To find the pressure at which InCuO2 (P4mm) had a volume per atom of 12.599 Å³, within 0.070 Å³, a series of PBE calculations was run in VASP. Runs were possible at 0, 1.5, 3 and 6 GPa and at no intermediate or further settings.

At 0 GPa, the first run gave 13.143 Å³. Because pressure lowers the volume per atom, and the value obtained so far was too high, the appropriate next setting was 1.5 GPa. It gave 12.639 Å³. That value was close enough to 12.599 Å³, and no further runs were made. In total the search took two runs.